### Tuning the minimum direct gap of Al2GaAsP2 (Cm) by biaxial strain in the (001) plane

The question is at what biaxial strain in the (001) plane the minimum direct gap of Al2GaAsP2 (Cm) reaches 1.94 eV, to within 0.02 eV. It is answered by calculations with r2SCAN in GPAW. The geometries used here come from an earlier relaxation with PBE. The set-up allows 0, +1, +2 and +3 % only, so any answer has to come from one of these.

First run at +3 %: 1.50 eV. Value too low on the first run, at the limit of the range. With only one side left to try, +1 % is the obvious next step. It returns 1.87 eV.

That step helped but fell short, and the next run goes on to 0 %. Result: 1.95 eV. This meets the target of 1.94 eV to within the tolerance, and the search ends. An interpolation between the runs suggests that 1.94 eV itself would come at roughly +0.13 %.